### A crystal with a given density of states near the Fermi level among films that contain niobium

The task is to find, among 9 films that contain niobium, a crystal whose density of states near the Fermi level is 0.25 states/eV per atom within 0.03 states/eV per atom. Each candidate is calculated in turn with PBEsol, using GPAW. Previous calculations supply the mean nearest-neighbour distance for all candidates. They are collected in the following table.

```
candidate      crystal structure    film  mean nearest-neighbour distance (Å)
TaNb2C3(001)              I4/mmm  13.4 Å                               2.1641
TaNb2CN2(110)               I4mm   8.8 Å                               2.1428
NbMo5(010)                  Cmmm   4.5 Å                               2.5394
NbN(10-10)             NiAs type  10.2 Å                               2.1472
NbAlN2(11-20)               R-3m   8.7 Å                               2.0028
NbW2(10-10)            CdI2 type   3.9 Å                               2.4820
NbFeCoSi(110)              F-43m   6.2 Å                               2.4261
ScNbGa2(110)              P4/mmm   4.1 Å                               2.7897
NbWGe4(110)                 C2/m   9.3 Å                               2.6419
```

Among films that contain niobium, a larger mean nearest-neighbour distance mostly goes with a higher density of states near the Fermi level, as earlier results show. The search uses this to pick candidates. The first candidate is NbN(10-10), with a density of states near the Fermi level of 0.50 states/eV per atom. The result is too high. With a smaller mean nearest-neighbour distance of 2.0028 Å, NbAlN2(11-20) is next and gives 0.26 states/eV per atom. That meets the tolerance. The search ends here after two runs.